The target is a change in volume per atom of -1.870 %, with a tolerance of 0.060 %, among 12 point defects in crystals that contain tungsten. Each candidate is calculated separately with EAM in LAMMPS 22 Jul 2025.

The distance to the site's neighbours of each candidate is already known from earlier calculations:

\begin{tabular}{lrrr}
\hline
candidate & crystal structure & defect & mean distance to neighbours (Å) \\
\hline
W3Mo & Cmmm & 4.17\% Zr & 2.7658 \\
Ta5W4Mo & P4/mmm & Zr-doped, cell of 40 atoms & 2.8327 \\
Ti2W5 & Fmmm & 12.5\% Zr & 2.8138 \\
W3Mo2 & I4/mmm & Ta-doped, cell of 25 atoms & 2.7424 \\
W & bcc & 12.5\% Co & 2.7239 \\
WMo5 & P2/m & 25\% Ta & 2.7359 \\
WMo7 & Im-3m & Au-doped, cell of 32 atoms & 2.7374 \\
WMo3 & Immm & 16.7\% Ta & 2.7444 \\
W2Mo5 & C2/m & Ta-doped, cell of 28 atoms & 2.7436 \\
WMo4 & C2/m & 6.25\% Ta & 2.7377 \\
W4Mo & R-3m & Ti-doped, cell of 35 atoms & 2.7467 \\
TaW5Mo2 & Pm & Fe-doped, cell of 32 atoms & 2.7019 \\
\hline
\end{tabular}

The choice follows a trend seen in earlier results for point defects in crystals that contain tungsten: those with a larger distance to the site's neighbours mostly have a larger change in volume per atom as well.

I started with Zr-doped Ta5W4Mo and got a change in volume per atom of 0.481 %.

To bring the value down, the next candidate has a smaller distance to the site's neighbours: W with 12.5% Co (2.7239 Å). The result is -1.846 %.

With this result inside the tolerance, the search is complete after two runs.